For Pt3Sn (Cu3Au type), the pressure was sought at which the density equals 17.65 g/cm³ to within 0.03 g/cm³, using GPAW 26.7.0 with PBE. The runs are restricted to the settings 0, 2, 4 and 6 GPa.

The first setting tested was 4 GPa, giving 17.84 g/cm³. It is known that pressure raises the density. Because the current value is too high, 2 GPa was chosen next, and it yielded 17.67 g/cm³. The target of 17.65 g/cm³ is thereby met within the tolerance, and the search was stopped.